We want the lattice parameter c of H4SeC7 (Pbca) at 17.8957 Å, within 0.0700 Å. Calculations with rVV10 in the unnamed code tell us which pressure achieves this. Here the calculation accepts only a few settings, namely 0, 1, 2 and 4 GPa.

Our first setting is 1 GPa. It gives 18.3519 Å. So far the result is too high. We know that pressure usually shortens the lattice parameters. This points us to 2 GPa, and the run there gives 17.8803 Å. This is within the tolerance, so the search stops here. Interpolating between the runs, we would reach exactly 17.8957 Å at about 1.97 GPa.